Which of 10 crystals of space group P4/nmm that contain antimony has a Debye temperature of 212.8 K, within 4.0 K? The Debye temperature is calculated with PBEsol in the unnamed code, one candidate at a time. Candidates and their volume per atom, known from earlier calculations:

| candidate | volume per atom (Å³) |
|---|---|
| YScSb | 24.7 |
| LaAuSb2 | 25.3 |
| LaPdSb2 | 24.8 |
| LaAgSb2 | 25.5 |
| ThSbS | 24.1 |
| La2SbTe3 | 30.4 |
| ThSbTe | 28.9 |
| TaSiSb | 17.9 |
| PaSb2 | 26.3 |
| ThSb2 | 28.6 |

The choice is guided by earlier results for crystals of space group P4/nmm that contain antimony: where the volume per atom is larger, the Debye temperature is mostly lower.

The search starts with YScSb, which gives 317.5 K. The result exceeds the target, so the search moves to a larger volume per atom: ThSbTe (28.9 Å³) yields 210.6 K. This crystal is the one looked for, found after two runs.